### Setting the volume per atom of ZnCd4O5 (R-3m) by biaxial strain in the (0001) plane

This memo records a search for the biaxial strain in the (0001) plane at which ZnCd4O5 (R-3m) has a volume per atom of 12.451 Å³, within 0.010 Å³, using PBEsol in VASP. The accessible settings are limited to -0.8, 0, +0.8 and +1.6 %.

The search starts at 0 %, which gives 12.351 Å³. Status: too low. Because stretching a crystal usually gives it more volume, the search moves to +0.8 %, which yields 12.445 Å³. This satisfies the tolerance, so no further runs are needed. Total: two runs.